Calculations with LDA in ABINIT were used to find the shear strain between [100] and [010] at which the band gap of YScTa2O8 (C2) came to 3.776 eV, to within 0.004 eV. Runs were available for 0, +2.25, +4.5 and +6.75 %, and only for these.

The search began at 0 %, which gave 3.764 eV. The first run used a setting at one end of the range and gave a value that was too low. The search therefore moved to the only side left and tried +4.5 %, which gave 3.801 eV. From the last two runs, a linear estimate placed the target near +1.5 %. Since +2.25 % was the closest available setting, it was used, giving 3.774 eV. Since this met the target within the tolerance, the search was complete after three runs.